# Selecting among crystals of two elements by density

This search covers 10 crystals of two elements. The goal is a density of 13.88 g/cm³ within 0.50 g/cm³, and candidates are calculated one after another using PBE in VASP. For each candidate the mean atomic mass is known in advance. The values are as follows.

| candidate | mean atomic mass (u) |
|---|---|
| TaN (Pmmn) | 97.5 |
| WSi5 (F-43m) | 54.0 |
| LiRh2 (P-3m1) | 70.9 |
| GaP4 (Cmmm) | 38.7 |
| MgH2 (Pm) | 8.8 |
| Cu2Os (I4/mmm) | 105.8 |
| Y2P (I4_1/amd) | 69.6 |
| Zn2Ga (I4/mmm) | 66.8 |
| CdCl (I4_1/amd) | 73.9 |
| Mg2B3 (R-3m) | 16.2 |

Among crystals of two elements, a higher mean atomic mass has mostly gone with a higher density in earlier results, and this guides which candidate to try next. The calculation for CdCl, our first candidate, returns 4.18 g/cm³. The result falls short, so we pick Cu2Os, with a higher mean atomic mass of 105.8 u. Its result is 13.68 g/cm³. This crystal falls within the tolerance of the target, so the search ends with it.